At which pressure does the volume per atom of Nb2WMo (Pmm2) reach 16.31 Å³, within 0.05 Å³? This is determined by calculations with PBE in VASP. No settings other than 0, 4, 8, 12 and 16 GPa were considered in the calculations.

First, a run at 12 GPa is performed, giving 16.09 Å³. The next run used 8 GPa, which gave 16.34 Å³. This setting was chosen on the side indicated by physics, since pressure lowers the volume per atom and the preceding value was too low. This value lies within the tolerance, so the search was concluded after two runs. By interpolation between the runs, a value of exactly 16.31 Å³ corresponds to about 8.48 GPa.